# Selecting one of the crystals of four elements by its volume per atom

One at a time, candidates from 15 crystals of four elements are calculated with PBE in VASP, until one shows a volume per atom of 14.9 Å³ within 0.5 Å³.

Below, each candidate is listed with its mean atomic mass, which is known beforehand.

| candidate | structure | mean atomic mass (u) |
|---|---|---|
| Zr2HfSi3C6 | P31m | 43.1 |
| La2TiRuO6 | P4/mmm | 52.3 |
| La2V3Ni9As7 | P-6 | 70.6 |
| LuAlSi2O7 | C2/m | 33.6 |
| ZnAg2PbS4 | I-42m | 77.1 |
| KScRu2O6 | Amm2 | 38.2 |
| Ga4SbAs2P | Amm2 | 72.7 |
| Zr2SiGeO8 | Pm | 34.3 |
| InTlBi2F8 | Cm | 74.1 |
| Zr3TiTe2O6 | Pm | 56.1 |
| MnFeCo2Ni4 | P-4m2 | 57.9 |
| Dy2Fe3Ru9P7 | P-6 | 77.1 |
| Li6BrClO2 | P4/mmm | 18.9 |
| ZrHf2SiS8 | Cm | 61.1 |
| Li2NbZnO4 | P-6m2 | 29.5 |

Among crystals of four elements, a higher mean atomic mass has mostly gone with a larger volume per atom in earlier results, and the search uses this as a guide. First, LuAlSi2O7 is calculated. Its volume per atom is 11.1 Å³. Too low, so Zr2HfSi3C6 is tried next, with a higher mean atomic mass of 43.1 u. Its result is 13.4 Å³. A straight line through the last two results puts the target at a mean atomic mass of about 49.3 u. Among the crystals left, La2TiRuO6 comes nearest, at 52.3 u, and gives 12.4 Å³. With La2TiRuO6, the value moved the wrong way despite the rule of thumb, showing that the mean atomic mass alone does not decide the outcome. The search continues from here. To bring the value up, a crystal with a higher mean atomic mass is chosen: MnFeCo2Ni4, at 57.9 u. It gives 11.2 Å³. The result for MnFeCo2Ni4 does not follow the rule of thumb and lies further from the target. Other factors besides the mean atomic mass play a part, and the search goes on. To bring the value up, a crystal with a higher mean atomic mass is chosen: La2V3Ni9As7, at 70.6 u. It gives 14.6 Å³. This is the crystal the search was looking for, found after five runs.